For InGeSbTe4 (I-4m2), the pressure is adjusted until the volume per atom comes to 29.9 Å³, within 0.2 Å³. The volume per atom is calculated with r2SCAN in the unnamed code. Runs are available only at 0, 2, 4, 6 and 8 GPa.

Run one is at 0 GPa and gives 31.2 Å³. The last result was too high. The next setting was chosen on the side indicated by a known effect. That effect is that pressure lowers the volume per atom. With 2 GPa, the value is 29.9 Å³. No further runs are needed. The tolerance is met.